# Searching crystals of space group Imma for a target volume per atom

The aim was to find, among 11 crystals of space group Imma, a crystal with a volume per atom of 12.30 Å³ within 0.40 Å³. Calculations used SevenNet-l3i5 in SevenNet, one candidate after another.

The table lists the mean atomic mass of each candidate, which was already known.

| candidate | mean atomic mass (u) |
|---|---|
| Cd2SnO4 | 58 |
| LaGaO3 | 51 |
| BaPbO3 | 79 |
| K2Mg2SbAs | 54 |
| SrHfO3 | 63 |
| MgGa2O4 | 33 |
| SrZrO3 | 45 |
| SiGe4 | 64 |
| CaZrO3 | 36 |
| SrTiO3 | 37 |
| TiTaW | 138 |

The choice of candidates followed a trend from earlier results for crystals of space group Imma. In these, the mean atomic mass and the volume per atom mostly rise together.

The first candidate is MgGa2O4. Its volume per atom is 10.51 Å³. To raise the result, we chose SrZrO3, whose mean atomic mass is higher (45 u). This gives 14.39 Å³. A straight line through the last two results puts the target at a mean atomic mass of about 39 u. Of the remaining candidates, SrTiO3 comes nearest (37 u). It gives 12.25 Å³. It is therefore the crystal we were looking for. The search took three runs.